Finding the share of Al replaced by In that gives AlN (rock salt) a chosen mean nearest-neighbour distance

At which share of Al replaced by In does the mean nearest-neighbour distance of AlN (rock salt) come to 2.2796 Å? The tolerance is 0.0200 Å. To answer this, I ran PBE+D3 calculations in CP2K 2026.2. Results can be computed for 0, 25, 50, 75 and 100 %, but not for any other setting.

The first run, at 25 %, gives 2.1373 Å.

So far the value is too low. A single run cannot show the direction. The next run is at 75 %. It gives 2.2925 Å. The target of 2.2796 Å is met within the tolerance. The search took two runs.